Selecting one of the crystals that contain selenium by its band gap

Which of 8 crystals that contain selenium has a band gap of 1.208 eV, within 0.030 eV? The band gap is calculated for one candidate at a time with PBE+D3 in GPAW. The calculations start from structures that had already been relaxed with PBE+D3(BJ). The mean atomic mass of each candidate is known in advance and given below.

| candidate | structure | mean atomic mass (u) |
|---|---|---|
| GaInTeSe | R3m | 97.78 |
| Zn2Ga2Se5 | P-3m1 | 73.90 |
| GaInSeS | P-6m2 | 73.89 |
| CdPbSe2 | P-6m2 | 119.39 |
| Bi4Sb4TeSe6S5 | Pm | 104.23 |
| Ga3InSe3S | P3m1 | 74.12 |
| Ga2SeS | P-3m1 | 62.62 |
| In2SeS | P2/m | 85.17 |

Among crystals that contain selenium, a higher mean atomic mass has mostly gone with a smaller band gap in earlier results, and the search uses this.

We begin with Ga3InSe3S. Its band gap comes out as 0.692 eV. To raise the value, the next choice has a lower mean atomic mass: Ga2SeS, with 62.62 u, giving 1.192 eV. The result meets the target, so this crystal ends the search.